## Screening crystals of two elements by heat capacity at 300 K

Task: among 10 crystals of two elements, find one with a heat capacity at 300 K of 25.58 J/(K·mol of atoms), within 0.20 J/(K·mol of atoms). I compute one candidate at a time, using PBEsol in VASP.

Earlier calculations give the mean nearest-neighbour distance of each candidate:

```
candidate    structure  mean nearest-neighbour distance (Å)
BAs        zinc blende                                2.069
Cr3W             Fm-3m                                2.523
TaIr3       Cu3Au type                                2.747
InPd         CsCl type                                2.813
Nb3V             Fm-3m                                2.772
CaCd         CsCl type                                3.267
YAs          rock salt                                2.876
TaSb2             C2/m                                2.840
IrW               Pmma                                2.714
PtS           P4_2/mmc                                2.306
```

I rely on a trend seen in earlier results for crystals of two elements: a larger mean nearest-neighbour distance usually means a higher heat capacity at 300 K. I start with IrW. Its heat capacity at 300 K comes out at 24.50 J/(K·mol of atoms). Too low a result was obtained, and the next candidate, TaSb2, was picked for its larger mean nearest-neighbour distance of 2.840 Å. Its result is 24.29 J/(K·mol of atoms). TaSb2 went the wrong way, contrary to the rule of thumb. The mean nearest-neighbour distance does not decide everything. The search goes on. To bring the value up toward the target, a larger mean nearest-neighbour distance was tried: YAs, at 2.876 Å, which gave 24.16 J/(K·mol of atoms). The result for YAs moved away from the target, against the rule of thumb. So the mean nearest-neighbour distance is not all that counts. I continue. Next, with a larger mean nearest-neighbour distance: CaCd (3.267 Å), giving 25.38 J/(K·mol of atoms). That is the crystal sought. I needed four runs to find it.